Searching crystals of space group Pm that contain arsenic for a given formation energy

This section looks for one among 12 crystals of space group Pm that contain arsenic with a formation energy of -0.444 eV/atom, within 0.050 eV/atom. Candidates are calculated one at a time with PBEsol in VASP. Earlier calculations give the volume per atom for every candidate. They are listed below.

| candidate | volume per atom (Å³) |
|---|---|
| Al4In2As5P | 24.089 |
| Al2GaInSb2As2 | 27.117 |
| ScVAlAs | 16.299 |
| Al4Ga4SbAs7 | 23.500 |
| Al2Ga4As3P3 | 21.462 |
| BiSbAsPO8 | 14.013 |
| Al3Ga5Sb6As2 | 27.284 |
| Na2AsPH8O10 | 9.924 |
| VMnAs2Br2 | 20.116 |
| Al3In3Sb5As | 30.666 |
| AlIn3As3P | 26.039 |
| Al4GaIn5As6P4 | 24.328 |

For crystals of space group Pm that contain arsenic, a larger volume per atom mostly goes with a higher formation energy. The search uses this as a guide. The search starts with VMnAs2Br2. It gives -0.314 eV/atom. The value is too high. So the search moves to a smaller volume per atom. The next candidate is ScVAlAs (16.299 Å³), which gives -0.417 eV/atom. This crystal fits. Two runs were made in all.